Among 13 crystals of three elements, I looked for one with an effective hole mass of 1.26 mₑ, within 0.06 mₑ. I calculated the effective hole mass with PBE in ABINIT, one candidate at a time. The table below lists the minimum direct gap of each candidate, taken from earlier calculations.

```
candidate     structure  minimum direct gap (eV)
Zn6Se5S            P3m1                      1.2
GaBP2             P-4m2                      0.8
ScTaO4           P2_1/c                      3.7
SnC2O6             C222                      2.1
Li2PdH4          I4/mmm                      2.0
HfNiGe     half-Heusler                      1.2
Al5GaSb6           P3m1                      0.6
Na3I2Cl           P-3m1                      3.3
Al3SbAs2           P3m1                      0.6
ZrCoAs     half-Heusler                      1.9
ZnGa2S4             I-4                      2.2
ScInO3              R3c                      2.7
Zn3Te2S           I-4m2                      1.0
```

In my earlier results for crystals of three elements, those with a larger minimum direct gap mostly also have a larger effective hole mass. I used this to guide the choice, but only within crystals of three elements.

The first candidate was SnC2O6. Its effective hole mass came out as 2.46 mₑ. The value lies above the target, so I went on to Al5GaSb6, whose minimum direct gap is smaller (0.6 eV). It gave 0.12 mₑ. The value lies below the target, so I went on to Li2PdH4, whose minimum direct gap is larger (2.0 eV). It gave 1.28 mₑ. This crystal is the one I was looking for, so the search ends here.